### Reaching a target density in WMoO6 (P4mm) by varying the pressure

Which pressure gives WMoO6 (P4mm) a density of 5.709 g/cm³, within 0.010 g/cm³? We find out by calculation with PBEsol in VASP. Only the settings 0, 3, 6 and 9 GPa are open to us.

First run: at 0 GPa, the result is 5.596 g/cm³.

At this point the value is too low. A known fact helps here: pressure raises the density. It points the search toward 3 GPa. The value for 3 GPa is 5.704 g/cm³.

The target was 5.709 g/cm³. This result lies within the tolerance, so we stop after two runs.